**Volume per atom of TiO2 (rutile) as a function of pressure**

The task is to find the pressure at which the volume per atom of TiO2 (rutile) reaches 9.98 Å³, within 0.02 Å³. LDA calculations in the unnamed code provide the answer. The available runs cover -2, -1, 0, 0.9, 2.1, 4.5, 9, 15, 22.5 and 30 GPa and no settings in between.

The first run, at 0 GPa, gives 10.06 Å³. The current result is too high, and pressure lowers the volume per atom. The search therefore tries 15 GPa next and obtains 9.53 Å³. A linear estimate from the last two results points to roughly 2.26 GPa, so the next run goes to 2.1 GPa, the closest available setting, and returns 9.97 Å³. This is close enough to 9.98 Å³ to meet the tolerance, so no further runs follow.